This section records a search among 11 point defects in crystals that contain nitrogen for one with a defect formation energy of 1.94 eV, with a tolerance of 0.40 eV. Candidates are calculated one after another with PBEsol using the unnamed code. Earlier calculations provide the outward shift of the neighbours of every candidate, as listed in the following table.

| candidate | crystal structure | defect | mean outward shift of neighbours (Å) |
|---|---|---|---|
| NbMoN2 | P-6m2 | N vacancy, cell of 35 atoms | 0.0 |
| Hf3TiN4 | C2/m | N vacancy (site 4 of 5), cell of 47 atoms | 0.0 |
| Ga2In2AsN3 | R3m | N vacancy (next to 1 Ga and 3 In), cell of 31 atoms | -0.1 |
| HfN | NiAs type | Hf vacancy, cell of 35 atoms | 0.1 |
| Hf2Ti2C3N | R-3m | N vacancy, cell of 31 atoms | 0.1 |
| Zr3SiGe2N8 | Imm2 | N vacancy (next to 1 Ge and 3 Zr), cell of 27 atoms | 0.0 |
| ZrSi3Ge2N8 | Cc | Si-on-Ge antisite (site 2 of 2), cell of 28 atoms | -0.1 |
| Si3Ge3N8 | Cc | Si vacancy (site 1 of 3), cell of 27 atoms | 0.2 |
| ZrHfN2 | P-6m2 | N vacancy, cell of 47 atoms | 0.0 |
| Ta2CN | Cmc2_1 | Ta vacancy, cell of 31 atoms | 0.1 |
| Sc2AlGaN4 | I-4 | Al vacancy, cell of 31 atoms | 0.5 |

Among point defects in crystals that contain nitrogen, a larger outward shift of the neighbours has mostly gone with a higher defect formation energy in earlier results, and the choice of candidates is guided by this.

1. The search starts with the Ta vacancy in Ta2CN, which gives 4.47 eV.
2. Too high, so the search moves to a smaller outward shift of the neighbours. The N vacancy in NbMoN2, at 0.0 Å, yields 2.09 eV.

This crystal matches the target within the tolerance and is the one sought.